**Worked example: finding the share of Cr replaced by Co at which CrSBr (single layer) reaches a chosen maximum atomic spin moment**

We want the share of Cr replaced by Co that brings the maximum atomic spin moment of CrSBr (single layer) to 2.72 μB, with a tolerance of 0.01 μB. To find it, we run calculations with PBE in GPAW at several settings. Keep in mind that results can be obtained for 0, 25, 50 and 75 % only, so those are the settings we can check.

As a starting point we take 0 %, which gives 2.76 μB. We began at one end of the range and got a value above the target. The search can only continue in one direction now. Trying 25 % gives 2.72 μB. That is within the tolerance of the target, so no further runs are needed.